I wanted to find out which of 12 crystals that contain aluminium had a band gap of 5.634 eV, within 0.200 eV. The candidates were calculated one at a time with r2SCAN in the unnamed plane-wave code. The table below lists the volume per atom of each candidate, taken from earlier calculations.

```
candidate    structure  volume per atom (Å³)
Al2O3             Cmcm                 8.174
AlAu            P4/nmm                16.760
Al6SbAsP4         C222                22.239
GaAlP2            P3m1                20.416
AlAs       zinc blende                22.881
AlAs         rock salt                18.184
BaZrAl2O6          R32                10.848
Al2O3             C2/m                 9.364
AlCuPd2         I4/mmm                13.574
TiAlCoRu         F-43m                12.944
AlAgO2        P6_3/mmc                11.007
Al4PN3            P3m1                12.473
```

The choice was guided by earlier results for crystals that contain aluminium, in which a larger volume per atom was mostly found together with a smaller band gap.

I started with TiAlCoRu, which gave 0.155 eV.

The value was too low. The next candidate therefore had a smaller volume per atom: Al2O3 (C2/m), with 9.364 Å³, which gave 5.551 eV.

This was the crystal that was being looked for, so the search ended.